Volume per atom of MnFe2Ni9 (P-3m1) as a function of strain along [11-20] under uniaxial stress

Target: a volume per atom of 10.788 Å³ ± 0.010 Å³ for MnFe2Ni9 (P-3m1), by adjusting the strain along [11-20] under uniaxial stress. Calculations: PBEsol, the unnamed code. Settings available for runs: -1.5, 0, +1.5 and +3 %. Intermediate values are not covered.

We start at +1.5 % and obtain 10.749 Å³. Stretching a crystal usually gives it more volume. With the value so far too low, the search continues at +3 %, which yields 10.813 Å³. The closest result is 10.813 Å³ for +3 %, which is still outside the tolerance. Its neighbour setting gives a result on the other side of 10.788 Å³, so the target lies between +1.5 % and +3 %. A straight line through both results crosses the target at about +2.4 %.